# Selection of a crystal from crystals of three elements by its effective hole mass

Sought: a crystal among 13 crystals of three elements whose effective hole mass is 0.93 mₑ, within 0.03 mₑ. The effective hole mass is obtained with GLLB-SC in GPAW, for one candidate at a time. Relaxation of the crystal structures had been carried out with PBEsol in advance. Earlier calculations provide the band gap of every candidate. The values are shown below.

| candidate | band gap (eV) |
|---|---|
| YTlS2 (R-3m) | 2.701 |
| Tl2SnSe3 (P-1) | 1.386 |
| MgHgSe2 (P-4m2) | 1.594 |
| Li9P2N (R-3m) | 2.634 |
| HfPtSi (half-Heusler) | 1.663 |
| Al2GaN3 (Cm) | 5.242 |
| Zn5Te4Se (I-4) | 2.074 |
| Sc2AlN3 (C2/m) | 1.853 |
| Cd3Se2S (Imm2) | 1.666 |
| PbClF (P4/nmm) | 5.828 |
| HfPtGe (half-Heusler) | 1.442 |
| Al2InSb3 (Imm2) | 1.683 |
| Be5CdSe6 (P3m1) | 2.612 |

In the earlier results for crystals of three elements, the effective hole mass was mostly larger for crystals whose band gap is larger. This trend guided the order in which candidates were examined. For the first candidate, MgHgSe2, a value of 0.30 mₑ is found. With the result too low, Al2GaN3 is taken next, as its band gap of 5.242 eV is larger. It gives 0.75 mₑ. The last value lies below the target. Moving to a larger band gap, PbClF (5.828 eV) is calculated, and 0.93 mₑ is obtained. The target of 0.93 mₑ is matched within the tolerance by this crystal, and the search was closed after three runs.